For NiPtSi (P6_3/mmc), the mean nearest-neighbour distance is to be brought to 2.395 Å, within 0.001 Å, by varying the pressure. Calculations with PET-OMAD-S in UPET 0.3.1 supply the values. No setting other than 0, 2.5, 5, 7.5 and 10 GPa is available for a run.

A first calculation at 0 GPa yields 2.402 Å. So far the result is too high. It is known that pressure usually brings the atoms closer together. The search therefore moves to 5 GPa, which gives 2.389 Å. The last two runs, joined by a straight line, meet the target near 2.7 GPa. Of the available settings, 2.5 GPa is closest. It gives 2.395 Å. This meets the tolerance. The search is complete.